# Matching a required transverse speed of sound within crystals of space group Imm2

Of 11 crystals of space group Imm2, which reaches a transverse speed of sound of 3.393 km/s, within 0.060 km/s? Calculations with PBEsol in VASP 6.6.1 answer this, one candidate at a time.

Values of the mean nearest-neighbour distance, taken from earlier calculations, are listed for all candidates.

| candidate | mean nearest-neighbour distance (Å) |
|---|---|
| In3Sb2As | 2.703 |
| Mg2Zn2CdO5 | 1.997 |
| Ga2In3AsP4 | 2.455 |
| AlIn2SbAs2 | 2.600 |
| Al5As4P | 2.424 |
| Ga5As3P2 | 2.385 |
| AlIn2AsN2 | 2.075 |
| Zn3CdHgSe5 | 2.490 |
| ZnCdHgTe3 | 2.729 |
| Zn5TeSeS3 | 2.387 |
| Al4GaP5 | 2.365 |

Among crystals of space group Imm2, those with a larger mean nearest-neighbour distance have mostly had a lower transverse speed of sound in earlier results, and the search uses this.

1. The first candidate is In3Sb2As, with a transverse speed of sound of 1.983 km/s.
2. The result lies below the target, so Al4GaP5 is tried next, as its mean nearest-neighbour distance is smaller (2.365 Å). It gives 4.168 km/s.
3. The last two results, joined by a straight line, suggest a mean nearest-neighbour distance of about 2.485 Å. The nearest candidate still available is Zn3CdHgSe5 at 2.490 Å. It gives 1.883 km/s.
4. Drawing a straight line through the two most recent results points to a mean nearest-neighbour distance of roughly 2.407 Å. Among the candidates left, Al5As4P lies closest, at 2.424 Å, and its calculation returned 3.432 km/s.

The result is within the tolerance. This crystal is the one sought, found after four runs.